Target: a mean nearest-neighbour distance of 2.390 Å for ReMo3S8 (Pmm2), within 0.001 Å. Setting: biaxial strain in the (010) plane. Method: PBE+D3(BJ) in GPAW. For this, the options are -4.5, -3, -1.5 and 0 %, with nothing outside that list.

The search opens with a run at 0 %. The result is 2.392 Å. The current value is too high. It is known that stretching a crystal usually moves its atoms apart, so -3 % is the sensible next setting. It gives 2.380 Å. One result is on each side of the target, at -3 % and 0 %. The run at -1.5 % in between comes out at 2.386 Å. No setting hits the target. -1.5 % and 0 % are neighbouring settings whose results bracket 2.390 Å, but neither is within tolerance. The closer one is 0 %, at 2.392 Å, and a straight line between the two results crosses 2.390 Å at about -0.5 %.

Below is a summary of all runs, in the same order in which they were carried out.

| strain (%) | mean nearest-neighbour distance (Å) |
|---|---|
| 0 | 2.392 |
| -3 | 2.380 |
| -1.5 | 2.386 |